# Finding the pressure at which Cr2MoO9 (P4/mmm) reaches a target mean nearest-neighbour distance

The goal is a mean nearest-neighbour distance of 1.790 Å for Cr2MoO9 (P4/mmm), within 0.002 Å, by adjusting the pressure. The runs below were done with PBEsol in VASP. The set of settings is fixed at 0, 2.5, 5 and 10 GPa, and runs outside that set are not possible.

The first calculation is at 0 GPa and yields 1.812 Å. Here it helps to recall that pressure usually brings the atoms closer together. The value is currently too high, so the next run uses 2.5 GPa and gives 1.805 Å. A linear estimate based on the last two runs suggests 7.9 GPa. The closest setting is 10 GPa, and the calculation there gives 1.786 Å. With the target between the values at 2.5 GPa and 10 GPa, the next setting is 5 GPa. The result is 1.798 Å. No setting hits the target. The target of 1.790 Å lies between the results for 5 GPa and 10 GPa, which are neighbouring settings, but neither result is within tolerance. The closest is 10 GPa, with 1.786 Å. A straight line between the two results reaches the target at about 8.3 GPa.